### Finding the pressure that gives K2NaAsCl6 (Fm-3m) its target volume per atom

At which pressure does the volume per atom of K2NaAsCl6 (Fm-3m) hit 23.837 Å³, within 0.100 Å³? We find out by running PET-MAD-S 1.6+D3(BJ) calculations in UPET 0.3.1. Keep in mind that the calculations can only be done at 0, 1, 2 and 4 GPa.

Starting point: 0 GPa, which gives 26.772 Å³.

So far the result is too high. We know that pressure lowers the volume per atom, so that points to 1 GPa as the next setting. It gives 25.835 Å³.

A straight line through the last two runs reaches the target at about 3.1 GPa. The nearest available setting is 4 GPa, which gives 23.835 Å³.

Close enough to the target of 23.837 Å³, so we are done after three runs.